The question is this. At what strain along [010] under uniaxial stress does the band gap of Zr3HfSe12 (Cm) reach 1.192 eV, within 0.020 eV? We answer it with r2SCANh calculations in the unnamed plane-wave code. The structures were relaxed beforehand with HSE06+D3. We can only run the calculations at -3, -1.5, 0, +1.5 and +3 %.

Run one, at -1.5 %, returns 1.064 eV. That is too low. One run cannot show which way to go, so we try a second setting, at 0 %. It gives 1.194 eV. This is within the tolerance, so the search ends. To hit 1.192 eV exactly, one would need about -0.02 %, by interpolation between the runs.